A crystal with a band gap on the k-point mesh of 6.7 eV within 0.2 eV is sought among 15 crystals that contain hafnium. The calculations, performed one candidate at a time, employ PBE+U in VASP. A gap below 0.1 eV counts as zero. Previously calculated values of the formation energy are available for all candidates and are reported in the table that follows.

```json
[
  {"candidate": "Li2HfCoF8", "structure": "I-4", "formation energy (eV/atom)": -3.40},
  {"candidate": "GdHf2Al2", "structure": "P4_2/mnm", "formation energy (eV/atom)": -0.25},
  {"candidate": "GdHfF7", "structure": "P2_1", "formation energy (eV/atom)": -4.31},
  {"candidate": "HfV2SnO8", "structure": "I-42m", "formation energy (eV/atom)": -2.57},
  {"candidate": "EuHfCu7", "structure": "C2/m", "formation energy (eV/atom)": -0.05},
  {"candidate": "La3HfNi5O14", "structure": "P321", "formation energy (eV/atom)": -2.23},
  {"candidate": "Eu2ZrHfO6", "structure": "Fm-3m", "formation energy (eV/atom)": -3.70},
  {"candidate": "Ba4HfV3O12", "structure": "Cmmm", "formation energy (eV/atom)": -3.08},
  {"candidate": "Sr3HfCr2O9", "structure": "C2/m", "formation energy (eV/atom)": -3.00},
  {"candidate": "Eu2HfTiO6", "structure": "Fm-3m", "formation energy (eV/atom)": -3.64},
  {"candidate": "Hf2MnTl2F14", "structure": "C2/m", "formation energy (eV/atom)": -3.31},
  {"candidate": "KHfCoF7", "structure": "Cmcm", "formation energy (eV/atom)": -3.44},
  {"candidate": "Eu3Hf2S7", "structure": "Cccm", "formation energy (eV/atom)": -2.05},
  {"candidate": "Gd6Hf3FeW4", "structure": "P6_3/mmc", "formation energy (eV/atom)": 0.28},
  {"candidate": "Hf2MnAg2F14", "structure": "C2/m", "formation energy (eV/atom)": -3.15}
]
```

The choice of the next candidate is informed by earlier results for crystals that contain hafnium, in which the band gap on the k-point mesh tends to be smaller where the formation energy is higher. We begin with Li2HfCoF8, for which the band gap on the k-point mesh comes out as 4.0 eV. The result being too low, the search proceeds to Eu2ZrHfO6, whose formation energy of -3.70 eV/atom is lower. It returns 2.1 eV. The result for Eu2ZrHfO6 moved away from the target, contrary to the rule of thumb, indicating that the formation energy is not the only factor. The search continues. With the result too low, GdHfF7 is selected for its lower formation energy (-4.31 eV/atom). Its calculated value is 6.7 eV. This identifies the crystal sought, and no further candidates need to be examined.